## Determination of the biaxial strain in the (0001) plane at which GaAlP2 (R3m) attains a specified maximum zone-centre phonon frequency without LO shift

For GaAlP2 (R3m), the biaxial strain in the (0001) plane is to be found at which the maximum zone-centre phonon frequency without LO shift equals 416.27 cm⁻¹ within 0.90 cm⁻¹. Runs are made with PBEsol in VASP. Runs are limited to the following settings: 0, +1.5, +3 and +4.5 %.

A first calculation is made at +3 %, with the result 419.14 cm⁻¹.

This is too high. Since one run does not show which direction to take, a second run is made at +4.5 %, giving 416.78 cm⁻¹.

The result agrees with the target, 416.27 cm⁻¹, to within the tolerance. The search is therefore stopped.